# Which of the crystals of three elements has the wanted effective electron mass

Among 12 crystals of three elements, we look for an effective electron mass of 0.564 mₑ within 0.020 mₑ. Candidates are run one after another, with LDA in VASP 6.6.1. Geometries were taken from an earlier relaxation with PBE.

We already have the minimum direct gap of every candidate from earlier calculations. The table shows them.

\begin{tabular}{lr}
\hline
candidate & minimum direct gap (eV) \\
\hline
WPbO4 (I4\_1/amd) & 3.6 \\
MgBe3O4 (P3m1) & 4.6 \\
ScInO3 (R32) & 2.9 \\
YSc2N3 (Cmcm) & 0.4 \\
NaGeI3 (P2\_1/m) & 2.3 \\
Al3InO6 (Cm) & 2.5 \\
Sc4InN5 (I4/m) & 1.4 \\
BaTiO3 (cubic perovskite) & 1.8 \\
Zr4HfO10 (I4/m) & 3.5 \\
ZrSi2O6 (C222) & 5.0 \\
VCoSi (half-Heusler) & 0.9 \\
ZrHf3O8 (P1) & 4.2 \\
\hline
\end{tabular}

We use a trend from earlier results for crystals of three elements: where the minimum direct gap is larger, the effective electron mass is mostly larger. The first candidate is MgBe3O4. Its effective electron mass comes out as 0.679 mₑ. Since the result is too high, the next candidate has a smaller minimum direct gap: ZrHf3O8, at 4.2 eV, giving 1.924 mₑ. The result for ZrHf3O8 moved away from the target, against the rule of thumb. So the minimum direct gap is not all that counts. We continue. Since the result is too high, the next candidate has a smaller minimum direct gap: YSc2N3, at 0.4 eV, giving 0.347 mₑ. A line through the last two points suggests a minimum direct gap of roughly 0.9 eV. Among those left, VCoSi is closest at 0.9 eV and gives 0.331 mₑ. Against the rule of thumb, VCoSi moves away from the target. The minimum direct gap is not all that matters. Since the result is too low, the next candidate has a larger minimum direct gap: BaTiO3, at 1.8 eV, giving 0.572 mₑ. This is the crystal we wanted. We stop here.